Which biaxial strain in the (0001) plane gives ZnAlInO4 (R3m) a band gap of 1.754 eV, within 0.005 eV? Runs with PBE in Quantum ESPRESSO settle it. Calculations can be done at -1, 0, +1 and +2 % and at no other setting.

The first run, at 0 %, gives 1.770 eV.

Too high. One point gives no direction, so the next run is at +1 %, with 1.757 eV. This is within the tolerance of the target, so the search ends.